For Ta (bcc), we search for the share of Ta replaced by In that brings the volume per atom to 21.31 Å³, within 0.40 Å³. Each run uses PET-OMAD-S in UPET 0.3.1. The available runs use 0, 37.5, 62.5, 75 and 100 %, and nothing lies in between.

The search begins at 37.5 %, which gives 18.48 Å³.
This is too low, and a single run does not show which way to go. A second run at 62.5 % gives 19.72 Å³.
A linear estimate gives about 95 %. Since 100 % is the nearest available setting, we run it and get 25.83 Å³.
A linear estimate from the last two runs puts the target near 72 %. We run the nearest available setting, 75 %, and obtain 21.26 Å³.
This lies within the tolerance, so the search stops after four runs.

The table below lists every run described above, in the order in which we make them.

```
share replaced (%),volume per atom (Å³)
37.5,18.48
62.5,19.72
100,25.83
75,21.26
```